## Identification of a crystal with a specified mean nearest-neighbour distance among crystals that contain molybdenum

The aim is to identify which of 10 crystals that contain molybdenum has a mean nearest-neighbour distance of 2.71 Å within 0.03 Å. Candidates are calculated one after another with r2SCAN+rVV10 in VASP.

For all candidates, the mean atomic mass is available in advance, as listed below.

| candidate | mean atomic mass (u) |
|---|---|
| ZrMoTe4 (P-6m2) | 116 |
| W3MoO8 (P-6m2) | 65 |
| TaMo3N2 (C2/m) | 83 |
| MoSeS (Pm) | 69 |
| MoSnTeSe3 (P3m1) | 97 |
| W6Mo (Fmmm) | 171 |
| AgMo3 (Cu3Au type) | 99 |
| Mo4Te6SeS (P3m1) | 105 |
| WMo3Se3S5 (Pm) | 72 |
| MoB2 (P6/mmm) | 39 |

Candidates are selected using a trend found in earlier results for crystals that contain molybdenum: those with a higher mean atomic mass mostly have a larger mean nearest-neighbour distance.

The calculation of AgMo3 is carried out first and gives 2.81 Å. This result is above the target, so a crystal with a lower mean atomic mass is taken next: MoSnTeSe3, whose mean atomic mass is 97 u. It gives 2.74 Å. The search ends here, since this crystal reaches the target of 2.71 Å within the tolerance after two runs.